# On the biaxial strain in the (0001) plane required for a chosen density in Ge (P6_3/mmc)

At which biaxial strain in the (0001) plane does the density of Ge (P6_3/mmc) come to 4.72 g/cm³, within 0.02 g/cm³? This question is addressed by RPBE calculations performed with VASP. No settings other than -2.4, -1.2, 0, +1.2 and +2.4 % were included in the calculations.

The first calculation, at 0 %, gives 4.92 g/cm³.
The present value is too high. Because stretching a crystal usually lowers its density, the appropriate next setting is +1.2 %, and this yields 4.82 g/cm³.
From a linear estimate through the last two points, the target should lie at roughly +2.4 %. At +2.4 %, the closest available setting, we obtain 4.72 g/cm³.
Agreement with 4.72 g/cm³ is thus achieved within the tolerance, concluding the search after three runs.